## Picking a crystal from crystals of three elements by its mean nearest-neighbour distance

Which of these 12 crystals of three elements has a mean nearest-neighbour distance of 1.6144 Å, within 0.0500 Å? I calculated the mean nearest-neighbour distance with PBE in Quantum ESPRESSO 7.5, one candidate at a time. The table below lists the mean atomic mass of each candidate, which was already known.

| candidate | structure | mean atomic mass (u) |
|---|---|---|
| KNO3 | R3m | 20.2 |
| YCoPb5 | P4/mmm | 169.1 |
| TaZnSb2 | R3m | 122.5 |
| BC2N | Pmm2 | 12.2 |
| HgIr3N | Pm-3m | 158.3 |
| ZrTi3O8 | Amm2 | 30.2 |
| Li2ZrO3 | C2/c | 25.5 |
| Hf2AlNi2 | P4/mbm | 100.3 |
| K4Sb2O5 | Amm2 | 43.6 |
| Hf6AgBi2 | P-62m | 177.4 |
| YZrB4 | Pmmm | 37.2 |
| Hf3Ti5N8 | P4mm | 55.4 |

Among crystals of three elements, a higher mean atomic mass has mostly gone with a larger mean nearest-neighbour distance in earlier results, so I let that guide which candidate to try.

The first candidate is YZrB4, and its mean nearest-neighbour distance comes out as 2.0916 Å. Too high. I moved to BC2N, whose mean atomic mass is lower at 12.2 u, and got 1.5517 Å. A straight line through the last two results puts the target at a mean atomic mass of about 15.1 u. The nearest candidate left is KNO3 (20.2 u), and it gives 1.5824 Å. This is the crystal I was looking for, so the search ends here.